For InAlN2 (P3m1), I searched for the strain along [0001] under uniaxial stress that brings the band gap to 0.812 eV ± 0.006 eV. All runs used WC in FLEUR. Before these calculations, I relaxed all structures with PBEsol. The available settings are limited to 0, +0.5, +1 and +1.5 %, and I have no runs at any other value.

I started at 0 % and obtained 0.936 eV. Because the first result was too high at the extreme setting, only one side of the range is left to search. I took +1 % next and obtained 0.854 eV.

The linear estimate from the two latest runs is +1.51 %. Taking the nearest setting, +1.5 %, I obtained 0.811 eV. The result lies within the tolerance of the target, so no further runs are needed.

I summarize the runs in the table that follows, keeping the order in which they were run.

| strain (%) | band gap (eV) |
|---|---|
| 0 | 0.936 |
| 1 | 0.854 |
| 1.5 | 0.811 |